## How the pressure can be chosen to give Si3GeC2 (Cm) a required lattice parameter a

This section shows how the pressure needed for a lattice parameter a of 17.55 Å in Si3GeC2 (Cm) can be found by calculation. We accept a deviation of 0.04 Å and use PBEsol in GPAW. Only the settings 0, 3, 6 and 9 GPa are available for the calculations.

We begin at 9 GPa and obtain 16.75 Å. Our result is too low, and we use what is known to decide the next step. As pressure usually shortens the lattice parameters, the appropriate setting is 3 GPa. With it we obtain 16.94 Å.

The direction was correct, but the target has not yet been reached. Continuing to 0 GPa, we obtain 17.57 Å. This is within the tolerance of the target, so the search ends here after three runs. If we interpolate between the results, we find that exactly 17.55 Å would be obtained at approximately 0.10 GPa.